Search over 9 crystals of space group Pc for a Young's modulus of 47.6 GPa within 8.0 GPa. Method: PET-OMAD-S in UPET, one candidate per run.

Mean nearest-neighbour distance for each candidate, from earlier calculations:

| candidate | mean nearest-neighbour distance (Å) |
|---|---|
| Hg2BiSbAs2 | 2.827 |
| Ta2AsP | 2.537 |
| Cd2Pb2TeSe2S | 2.796 |
| Mg2SiGeN4 | 1.859 |
| Cd2Sn2AsP3 | 2.516 |
| MgCdSeS | 2.494 |
| Zn2SiSnN4 | 1.884 |
| La2ZnPd2Sn | 2.683 |
| Mg2GeSnN4 | 1.967 |

For crystals of space group Pc, earlier results link a larger mean nearest-neighbour distance mostly to a lower Young's modulus. The next candidate is picked accordingly.

The first run, for Ta2AsP, gives 255.0 GPa. Above the target, so a larger mean nearest-neighbour distance is needed: Hg2BiSbAs2, at 2.827 Å, gives 23.9 GPa. The last two results, joined by a straight line, point to a mean nearest-neighbour distance near 2.797 Å. Cd2Pb2TeSe2S, at 2.796 Å, comes nearest and gives 27.9 GPa. The result is too low. La2ZnPd2Sn, with the smaller mean nearest-neighbour distance of 2.683 Å, follows and gives 53.1 GPa. This is the crystal sought. The search took four runs.